**Searching crystals of the WC type for a target maximum zone-centre phonon frequency without LO shift**

Using PET-OMat-S in UPET, we calculate the maximum zone-centre phonon frequency without LO shift of 9 crystals of the WC type one by one until one reaches 513.74 cm⁻¹, within 10.00 cm⁻¹. The mean atomic mass of each candidate is already known and is listed in the table below.

| candidate | mean atomic mass (u) |
|---|---|
| CoAg | 83 |
| HfAl | 103 |
| VC | 31 |
| RuMo | 99 |
| NiAg | 83 |
| MoC | 54 |
| PtMo | 146 |
| VAl | 39 |
| WGe | 128 |

Within crystals of the WC type, the maximum zone-centre phonon frequency without LO shift has mostly been lower where the mean atomic mass is higher, according to earlier results. This rule, limited to crystals of the WC type, steers the choice of candidates.

We begin with RuMo. Its maximum zone-centre phonon frequency without LO shift comes out as 170.59 cm⁻¹. The result falls short, and the next choice is VC, whose mean atomic mass of 31 u is lower. It yields 515.98 cm⁻¹. With this result the search is complete, and this is the crystal that was looked for.